A crystal with an effective electron mass of 0.52 mₑ, within 0.02 mₑ, is sought among 15 crystals of three elements. One candidate at a time is calculated with PBE in VASP 6.6.1. The table below gives the band gap of each candidate. All values come from earlier calculations.

| candidate | structure | band gap (eV) |
|---|---|---|
| Ga4N3F3 | C2 | 1.068 |
| Ga2InP3 | R3 | 0.802 |
| Ba2SeO | P4/mmm | 1.478 |
| LiSbTe2 | R-3m | 0.714 |
| SrPbF4 | R-3m | 4.640 |
| LuGa3O6 | R3 | 2.648 |
| Zr3Si3N8 | Pm | 1.946 |
| Ga4As3P | P-43m | 0.478 |
| Al5SbAs4 | R3m | 0.637 |
| ZnSnCl6 | R-3 | 1.734 |
| Sc2InN3 | Immm | 1.139 |
| Na3Ag2Cl5 | R-3m | 2.647 |
| Zn4HgS5 | I-4m2 | 1.180 |
| CdSnO3 | Pnma | 0.656 |
| NaLiCl2 | P4/mmm | 5.428 |

Earlier results for crystals of three elements show that those with a larger band gap mostly have a larger effective electron mass. This guides the choice among the candidates.

1. The first candidate is Ba2SeO, with an effective electron mass of 0.43 mₑ.
2. Since the value is too low, Zr3Si3N8 is taken next for its larger band gap of 1.946 eV. The result is 0.86 mₑ.
3. A linear estimate from the last two results places the target near a band gap of 1.576 eV. The closest remaining candidate is ZnSnCl6, at 1.734 eV, which gives 0.53 mₑ.

This crystal meets the target within the tolerance. The search is complete.